## The share of Ru replaced by Co at which AlRu (CsCl type) reaches a target density

The density of AlRu (CsCl type) is calculated at several values of share of Ru replaced by Co with PET-MAD-S 1.6 in UPET 0.3.1, until it reaches 6.340 g/cm³ to within 0.080 g/cm³. Runs can be carried out at 0, 25, 50, 75 and 100 %, and nowhere in between.

The first run, at 25 %, gives 7.593 g/cm³. Too high, but with only one point the direction is unclear. A second run at 75 % gives 6.742 g/cm³.

The last two runs, joined by a straight line, reach the target at approximately 99 %. The next run is therefore at 100 %, which gives 6.358 g/cm³. That is close enough to the target of 6.340 g/cm³, and the search stops after three runs.